The aim is to find the pressure that brings the lattice parameter a of AlB2N3 (Cm) to 12.45 Å, within 0.04 Å. We answer this with rev-vdW-DF2 in VASP. The available settings are limited to 0, 1.5, 3 and 4.5 GPa.

The first run, at 1.5 GPa, gives 12.72 Å.

So far the result is too high. From physics, pressure usually shortens the lattice parameters. This points to 3 GPa, and the run gives 12.47 Å.

This lies within the tolerance of the target, and the search ends here.